The aim is to find, among 12 crystals that contain zinc, one with a shear modulus of 24.7 GPa, to within 2.0 GPa. The shear modulus is calculated with MACE-MPA-0+D3(BJ) in MACE 0.3.16, one candidate at a time.

The table sets out the mean nearest-neighbour distance of every candidate, as known from earlier calculations.

| candidate | mean nearest-neighbour distance (Å) |
|---|---|
| Zn4Cd4Te7S (Cm) | 2.63 |
| Mg2ZnTe2S (P3m1) | 2.59 |
| ZnBe3Se3S (R3m) | 2.20 |
| ZnAlInO4 (Imma) | 1.98 |
| ScZnAlO4 (Imma) | 1.97 |
| MgZn3Si2Ge2O12 (P1) | 1.76 |
| MgZnH4O4 (P2/m) | 1.20 |
| Zn3CdO4 (Amm2) | 2.00 |
| MgZn2Se3 (P3m1) | 2.48 |
| ZnIn4CdO8 (F-43m) | 2.14 |
| MgZnO2 (Cm) | 1.97 |
| Zn5CdSe2S4 (Cm) | 2.37 |

For crystals that contain zinc, earlier data link a larger mean nearest-neighbour distance to a lower shear modulus in most cases, and this steers the selection.

The search starts with MgZnH4O4, which gives 28.3 GPa. Above target. Next is MgZn3Si2Ge2O12, whose mean nearest-neighbour distance is larger, at 1.76 Å. It returns 39.0 GPa. Against the rule of thumb, MgZn3Si2Ge2O12 lands further from the target. The mean nearest-neighbour distance alone does not decide the outcome, and the search goes on. As the value is above the target, Zn3CdO4 is chosen next for its larger mean nearest-neighbour distance of 2.00 Å. It yields 23.8 GPa. The search ends with this crystal, which meets the target after three runs.